The aim here is to find the biaxial strain in the (001) plane at which Fe (bcc) has a strain normal to the plane of 1.923 %, give or take 0.400 %, using calculations with EAM in LAMMPS 22 Jul 2025. Only certain settings are open to the calculations here, namely -3, -1.5, +1.5 and +3 %.

At -3 %, the starting point, the result is 3.671 %. At this point the value is too high. It is well established that a crystal that is stretched in a plane usually gets thinner across it, so -1.5 % is the sensible next step. It gives 1.833 %. That lies within the tolerance, and no further runs are needed. An interpolation between the runs places the exact value of 1.923 % at about -1.57 %.